### A target mean nearest-neighbour distance among crystals of three elements

The question is which of 11 crystals of three elements reaches a mean nearest-neighbour distance of 2.702 Å, with a tolerance of 0.030 Å. PET-OMat-S calculations in UPET test one candidate at a time. The mean atomic mass of each candidate is already known:

| candidate | structure | mean atomic mass (u) |
|---|---|---|
| CeAg2As2 | P-3m1 | 101.14 |
| Si7Ge8Sn | P-4m2 | 56.02 |
| VIr6Re | P-6m2 | 173.81 |
| Al4CoNi3 | Im-3m | 42.87 |
| Zn7Te5Se2 | R3m | 89.54 |
| EuGaO3 | C2/m | 53.94 |
| Si5Sn3C4 | P3m1 | 45.38 |
| Sc2InN3 | I4/mmm | 41.13 |
| FeAsS | P2_1/c | 54.28 |
| Si6SnC7 | I-4m2 | 26.52 |
| HfVSi2 | Pmn2_1 | 71.40 |

For crystals of three elements, earlier results show that the mean nearest-neighbour distance is mostly larger when the mean atomic mass is higher, so the next candidate is chosen with that in mind. Si5Sn3C4 comes first. Its mean nearest-neighbour distance is 2.066 Å. Too low, so the search moves to a higher mean atomic mass. VIr6Re, at 173.81 u, gives 2.701 Å. This crystal is the one that was looked for, so the search ends here.